### Searching crystals that contain germanium for a target bulk modulus

Candidates: 15 crystals that contain germanium. Wanted: a bulk modulus of 87.20 GPa, tolerance 6.00 GPa. The bulk modulus is computed candidate by candidate with LDA in GPAW.

Earlier calculations give the volume per atom for every candidate. These values are listed here.

| candidate | volume per atom (Å³) |
|---|---|
| Si2GeSnC2 (P3m1) | 15.04 |
| HfGeO4 (Cmmm) | 10.74 |
| Si4Ge3C (P-43m) | 17.66 |
| SiGe (R-3m) | 20.95 |
| CaScGeH (P-6m2) | 18.08 |
| Ge3C (P-4m2) | 16.51 |
| Si2Ge3Sn (P3m1) | 23.04 |
| Ge7C (P-43m) | 19.27 |
| Ge3As4 (P-43m) | 22.14 |
| ZrGe (rock salt) | 19.30 |
| BaGeO3 (cubic perovskite) | 11.71 |
| Cs2Ge2Br3Cl3 (Cm) | 29.33 |
| RuGe (P2_13) | 13.80 |
| NiGe (CsCl type) | 12.19 |
| SiGeSn2 (Pmm2) | 26.82 |

Among crystals that contain germanium, a larger volume per atom mostly goes with a lower bulk modulus. This is known from earlier results. The search uses it to pick candidates.

The first candidate is HfGeO4. Its bulk modulus comes out as 250.21 GPa. Too high. So the next pick has a larger volume per atom. Si2Ge3Sn, with 23.04 Å³, gives 73.36 GPa. Linear estimate: volume per atom about 22.08 Å³. Closest left: Ge3As4, at 22.14 Å³. Value: 58.64 GPa. Ge3As4 went the wrong way. So the volume per atom alone does not decide the result. The search continues. Since the value is too low, the next candidate should have a smaller volume per atom. I take ZrGe (19.30 Å³), which yields 126.50 GPa. A straight line through the last two results puts the target at a volume per atom of about 20.94 Å³. SiGe comes nearest among those left, at 20.95 Å³. It gives 85.56 GPa. This crystal fits. The search is complete after five runs.